The following runs, performed with PBE in the unnamed code, seek the pressure that brings the density of WGe2 (Fm-3m) to 12.08 g/cm³, with a tolerance of 0.20 g/cm³. Calculations are available only at the following settings: -2, -1, 0, 3, 7, 15, 30, 50, 75 and 100 GPa.

At 30 GPa, the initial calculation yields 11.31 g/cm³. So far the result is too low. It is known that pressure raises the density. The search therefore moves to 50 GPa, which yields 12.17 g/cm³. The result is within the tolerance, so no further run is needed. In total, two runs were made.